Finding the share of Ge replaced by C that gives SiGe (zinc blende) the wanted bulk modulus

Using PBEsol in GPAW, we look for the share of Ge replaced by C at which SiGe (zinc blende) reaches a bulk modulus of 83 GPa, allowing 7 GPa either way. Runs can only be done at the following settings: 0, 25, 50, 75 and 100 %.

At 25 %, the first calculation gives 100 GPa.

The value is too high, but one run does not show the direction. We try 0 % next and get 82 GPa. That lands within the tolerance, so we are done after two runs.